Goal: among 11 crystals that contain oxygen, find one whose band gap is 3.6 eV within 0.4 eV. Method: HISS calculations in the unnamed code, one candidate after another. The crystal structures were relaxed beforehand with a different method, r2SCAN. We already know the mean atomic mass of each candidate. These values are listed here.

| candidate | structure | mean atomic mass (u) |
|---|---|---|
| MgCd2O3 | P3m1 | 49.5 |
| Ba2ScTiO6 | Fm-3m | 46.3 |
| SiO2 | rutile | 20.0 |
| MgZn2O3 | P3m1 | 33.8 |
| TiO2 | I4_1/amd | 26.6 |
| Al2O3 | R-3c | 20.4 |
| Ba2ScZrO6 | Fm-3m | 50.7 |
| LiIO3 | P6_3 | 36.4 |
| ScZnGaO4 | R3m | 34.9 |
| BaTiO3 | Amm2 | 46.6 |
| Ba2TiRuO6 | P4/mmm | 52.0 |

For crystals that contain oxygen, earlier results give a useful rule: when the mean atomic mass is higher, the band gap is mostly smaller. The choice below follows this rule.

Starting with MgCd2O3, we obtain 1.8 eV. The result is below the target. The next choice is a crystal with a lower mean atomic mass: Ba2ScTiO6, at 46.3 u. It gives 0.0 eV. For Ba2ScTiO6, the value went the wrong way, contrary to the rule of thumb. This shows that the mean atomic mass is not the only factor. We continue. To raise the result, we choose a lower mean atomic mass. The candidate MgZn2O3 (33.8 u) gives 3.9 eV. The value is within the tolerance. This crystal is therefore the one sought, and the search ends after three runs.